At what pressure does the volume per atom of ZrHf2MoN4 (P4mm) reach 11.431 Å³ within 0.020 Å³? Runs with MACE-MPA-0 in MACE 0.3.16 settle this. Calculations are available only at 0, 2, 4 and 6 GPa, so the answer must be chosen from these settings.

At 6 GPa, the starting point, the result is 11.311 Å³. The value so far is too low. Since pressure lowers the volume per atom, the next run uses 2 GPa, which gives 11.458 Å³. The next run is placed at 4 GPa, between 2 GPa and 6 GPa, whose results lie on either side of the target. It gives 11.382 Å³. The search ends without a match. Neighbouring settings 2 GPa and 4 GPa give results on either side of 11.431 Å³, neither within the tolerance. Of the two, 2 GPa comes closest with 11.458 Å³. Interpolating linearly between them gives about 2.7 GPa for the target.